# Choosing the pressure that gives Y2O3 (Ia-3) a wanted minimum direct gap

At which pressure does the minimum direct gap of Y2O3 (Ia-3) come to 5.83 eV, within 0.02 eV? This is answered with calculations in GPAW 26.7.0, using HSE06@PBE. All structures had already been relaxed with PBEsol. This is a different method from the one used for the values. Calculations are available only at 0, 4, 8 and 12 GPa.

The first setting tried is 8 GPa. The calculation gives 6.05 eV.

The first value lies above the target. One run cannot tell which way to move. A second run at 12 GPa gives 6.14 eV.

A straight line through the last two runs reaches the target at about -1.8 GPa. The nearest available setting is 0 GPa. It gives 5.83 eV.

That meets the target of 5.83 eV. No further runs are needed.